Which of these 8 crystals of space group R3 that contain oxygen reaches an effective electron mass of 0.272 mₑ, to within 0.005 mₑ? To find out, we run r2SCAN calculations in the unnamed code, one crystal after another. The structures used here were relaxed beforehand with PBE. Here is the band gap for each candidate, as found in earlier calculations.

| candidate | band gap (eV) |
|---|---|
| LuAl3O6 | 5.66 |
| Al3GaIn4O12 | 2.77 |
| AlGa3In4O12 | 2.36 |
| AlInO3 | 2.93 |
| GdGa3O6 | 3.08 |
| MgZnSiGeO6 | 4.08 |
| HfZn2SnO6 | 3.11 |
| Mg4Ti2SiGeO12 | 3.71 |

Earlier results for crystals of space group R3 that contain oxygen show that those with a larger band gap mostly have a larger effective electron mass. This guides which candidate to try next.

To begin, we calculate Mg4Ti2SiGeO12 and obtain 1.712 mₑ. Too high, so we pick a candidate with a smaller band gap. Al3GaIn4O12 has 2.77 eV and gives 0.270 mₑ. This crystal meets the target within the tolerance. The search took two runs in total.